**Selection of a crystal by longitudinal speed of sound from crystals of space group Pm-3m**

Which of 15 crystals of space group Pm-3m has a longitudinal speed of sound of 2.8 km/s, within 0.2 km/s, is determined with PBEsol in VASP 6.6.1, the longitudinal speed of sound being calculated for one candidate at a time. Values of the mean nearest-neighbour distance, obtained in earlier calculations, are given for each candidate in the following table.

```
candidate	mean nearest-neighbour distance (Å)
Na4H3F	2.37
Ba3CaS4	3.10
K4IBr3	3.35
MgZn3O4	2.13
Y3CdN	2.58
Nb4CN3	2.20
Y4AsP3	2.82
Ba3SrS4	3.13
Ca3PbTe4	3.18
Sr3CaS4	2.95
Sc4Sb3As	2.86
Li8SeO3	2.13
Ba3MgS4	3.08
CsNa3I4	3.45
Sc3InN4	2.26
```

For crystals of space group Pm-3m, a larger mean nearest-neighbour distance has mostly been found together with a lower longitudinal speed of sound. The next candidate is chosen on this basis.

The first candidate is Ca3PbTe4, for which a longitudinal speed of sound of 3.7 km/s is obtained. The result exceeds the target, and a candidate with a larger mean nearest-neighbour distance is therefore chosen, namely CsNa3I4 (3.45 Å). It yields 2.5 km/s. From a linear estimate through the last two results, the target corresponds to a mean nearest-neighbour distance of about 3.38 Å. The closest remaining candidate is K4IBr3, with 3.35 Å, which yields 2.9 km/s. With this result, the search is concluded. This crystal meets the target.